# Selecting a crystal by its bulk modulus from among crystals of space group Fm-3m that contain oxygen

The task is to find, among 10 crystals of space group Fm-3m that contain oxygen, a crystal with a bulk modulus of 147 GPa, within 2 GPa. Candidates are calculated one after another with MACE-MPA-0 in MACE 0.3.16. The table below lists the volume per atom of every candidate, taken from earlier calculations.

| candidate | volume per atom (Å³) |
|---|---|
| Sr2FeBiO6 | 13.9 |
| NaNdZr2O6 | 14.3 |
| Ba6GeSnO2 | 32.3 |
| Sr2MgWO6 | 12.9 |
| Ca2GaOsO6 | 11.9 |
| Ba2AlRuO6 | 12.7 |
| LaYTi2O6 | 12.1 |
| Ba2YNbO6 | 15.7 |
| MgMoPb2O6 | 13.0 |
| FeRuPb2O6 | 12.7 |

For crystals of space group Fm-3m that contain oxygen, earlier results indicate that a larger volume per atom mostly goes with a lower bulk modulus, and the choice of candidates is guided by this.

1. The calculation for Ba2YNbO6, the first candidate, yields 133 GPa.
2. The value is below the target, which points to a smaller volume per atom. Accordingly, Sr2FeBiO6 (volume per atom 13.9 Å³) is calculated and gives 146 GPa.

This crystal is therefore the one that was sought, and the search ends here.